The question here is which of 14 crystals of space group C2/m has a shear modulus of 140.19 GPa, within 5.00 GPa. The shear modulus is calculated with PET-MAD-S 1.6+D3(BJ) in UPET, one candidate at a time.

From earlier calculations, the volume per atom of each candidate is already known. Here they are:

```
candidate,volume per atom (Å³)
BiBr3,35.224
Y6AlGaN8,13.018
W2TeSe3,21.931
YSc2Al2N5,10.712
Sr2NbInN4,13.947
CaMgCl4,24.690
LiBiCl4,25.488
Bi6Te3Se4S2,30.111
Sn2Se3S,25.384
Sb4Se3S3,25.693
NaIn2AgS4,20.283
Y6ScAlN8,13.364
YScN2,12.908
Zr4HfSn3S16,22.944
```

What helps here is that, for crystals of space group C2/m, earlier results show a larger volume per atom mostly going with a lower shear modulus. I picked candidates on that basis. First came Y6AlGaN8. Its shear modulus came out at 88.42 GPa. The result lies below the target. The next candidate was YSc2Al2N5, with a smaller volume per atom of 10.712 Å³, and it gave 140.05 GPa. Since that is close enough to 140.19 GPa, this crystal is the one the search was meant to find, and the search ends after two runs.